A search for a target longitudinal speed of sound of Mg3Zn5S8 (Pm) by adjusting the share of Zn replaced by Cd

For Mg3Zn5S8 (Pm), the share of Zn replaced by Cd is varied until the longitudinal speed of sound reaches 4.58 km/s within 0.03 km/s, with each run calculated by PET-OMAD-S+D3(BJ) in UPET. At settings other than 20, 60, 80 and 100 %, no runs could be done.

The search begins at 20 %, and the result there is 5.26 km/s. With the first run at the limit of the range and its value too high, only the settings on the far side were left to try. 60 % came next and gave 4.88 km/s. From a straight line through the last two runs, the target should be reached near 92 %. The run at 100 %, the nearest available setting, gives 4.57 km/s. The difference from the target is within the tolerance, and the search was complete after three runs.